At which biaxial strain in the (11-20) plane does AlCu7 (R-3m) reach a volume per atom of 11.719 Å³, within 0.010 Å³? We answer this with PBEsol calculations in VASP. The available settings are -2.4, -1.6, -0.8 and 0 %, and runs are limited to these.

A first run at 0 % returns 11.817 Å³. So far the result is too high. Given that stretching a crystal usually gives it more volume, −1.6 % is the natural next step, and it gives 11.638 Å³. A straight line through the last two runs reaches the target at about −0.88 %. The nearest available setting is −0.8 %, which gives 11.724 Å³. That is close enough to the target of 11.719 Å³, and the search stops here.

The runs described above are listed below in the order they were made.

| strain (%) | volume per atom (Å³) |
|---|---|
| 0 | 11.817 |
| −1.6 | 11.638 |
| −0.8 | 11.724 |